Here's a search through 15 crystals of space group P-6m2 for a density of 4.538 g/cm³ (tolerance 0.300 g/cm³). Each density is a PBE calculation in Quantum ESPRESSO, done one candidate at a time.

These are the candidates, along with their mean atomic mass, which is already known:

```
candidate   mean atomic mass (u)
Cu2AgSn                    88.42
GaInCo2Cu2                 71.58
BaCaV2O6                   37.53
Ca3TiAs2C                  47.14
Mg2Bi                      85.86
PdIr                      149.32
Ti2SeS                     51.69
Co2NiCu                    60.03
Nb3AlN4                    45.22
Co6RuW                     79.81
Zr3MoN4                    53.21
Y2Te2S                     93.01
Co3Ru                      69.47
Pd2BiSb                   135.90
LaZnAg                    104.05
```

Earlier results for crystals of space group P-6m2 show that a higher mean atomic mass mostly goes with a higher density, so that's a useful guide for picking the next candidate.

1. The first candidate is Mg2Bi, and its density comes out at 5.379 g/cm³.
2. Since the result is above the target, I picked a crystal with a lower mean atomic mass, Co6RuW with 79.81 u, and got 11.569 g/cm³.
3. Co6RuW went in the opposite direction to what the mean atomic mass suggested, so the mean atomic mass is only a rough guide. Since the result is above the target, I picked a crystal with a lower mean atomic mass, BaCaV2O6 with 37.53 u, and got 4.765 g/cm³.

This crystal fits 4.538 g/cm³, which means the search is over after three runs.